The task is to find out at which pressure the lattice parameter a of Si3GeSnC3 (P3m1) equals 3.2690 Å, within 0.0040 Å, using calculations with LDA in VASP. One practical point before we go on: calculations can be done only at 0, 3, 6, 9 and 12 GPa.

Our first run is at 0 GPa. It gives 3.3336 Å.

So far the value is too high. Here some physics helps: pressure usually shortens the lattice parameters. Following that, we try 3 GPa and get 3.3092 Å.

Following a straight line through the last two runs, the target should be at about 7.9 GPa. So we try 9 GPa, the nearest available setting, and get 3.2684 Å.

This falls within the tolerance, so the search is finished.

For an overview, the following table collects all the runs in the order they were carried out.

```
pressure (GPa)   a (Å)
0               3.3336
3               3.3092
9               3.2684
```